The search covers 8 crystals that contain hafnium. Sought: a formation energy of −2.86 eV/atom within 0.06 eV/atom, calculated with PBEsol in VASP, one candidate per run.

Mean nearest-neighbour distance of each candidate, from earlier calculations:

```json
[
  {"candidate": "Hf2Mo2CN3", "structure": "R-3m", "mean nearest-neighbour distance (Å)": 2.1926},
  {"candidate": "ZrHfN2", "structure": "R-3m", "mean nearest-neighbour distance (Å)": 2.2463},
  {"candidate": "HfTa2Nb2N5", "structure": "I4/mmm", "mean nearest-neighbour distance (Å)": 2.1833},
  {"candidate": "HfTiCuSb3", "structure": "Pmm2", "mean nearest-neighbour distance (Å)": 2.8021},
  {"candidate": "HfTa5C6", "structure": "P-3m1", "mean nearest-neighbour distance (Å)": 2.2269},
  {"candidate": "Hf2NbWO8", "structure": "Immm", "mean nearest-neighbour distance (Å)": 2.0260},
  {"candidate": "Zr3Hf2N5", "structure": "C2/m", "mean nearest-neighbour distance (Å)": 2.2379},
  {"candidate": "HfTi2VSi4", "structure": "Pmm2", "mean nearest-neighbour distance (Å)": 2.5568}
]
```

Among crystals that contain hafnium, those with a larger mean nearest-neighbour distance have mostly had a higher formation energy in earlier results. The choice follows this trend.

Run 1: HfTa5C6. Result −0.75 eV/atom.

The result is too high. The next candidate is Hf2NbWO8, with a smaller mean nearest-neighbour distance of 2.0260 Å. It gives −2.84 eV/atom.

That matches the target within tolerance. The search ends with this crystal.